The aim is to find the share of Ga replaced by Al at which Ga8As7P (Cm) has a Poisson's ratio of 0.3067, within 0.0010. Each run is a MACE-MPA-0 calculation in MACE. The search is limited to the settings 25, 62.5, 75 and 100 %, since runs are possible there and nowhere else.

The search starts at 100 %. The result is 0.3163. The result of the first run, taken at an end of the available settings, is too high. This leaves the settings on one side only. With 62.5 %, the calculation gives 0.3022.

A straight line through the last two points crosses the target at about 74 %. Of the available settings, 75 % is nearest. It gives 0.3073. This is within the tolerance. The search is complete.